The pressure required for a given volume per atom of MgPbS2 (P3m1)

The volume per atom of MgPbS2 (P3m1) depends on the pressure. The setting at which it reaches 26.377 Å³, within 0.200 Å³, is located here by calculations with PET-MAD-S 1.6 in UPET. Only the settings 0, 2, 4 and 8 GPa are accessible to calculation.

A first calculation at 0 GPa yields 28.279 Å³. The next run uses 4 GPa and gives 26.012 Å³. This setting was chosen because the value so far was too high, and pressure lowers the volume per atom. As 0 GPa and 4 GPa give results on opposite sides of the target, the next run is placed between them, at 2 GPa. Its result is 27.037 Å³. Although the target of 26.377 Å³ is enclosed by the results for 2 GPa and 4 GPa, two neighbouring settings, both miss the tolerance. The best available setting is therefore 4 GPa, with 26.012 Å³. By linear interpolation, the target would be reached at about 3.3 GPa.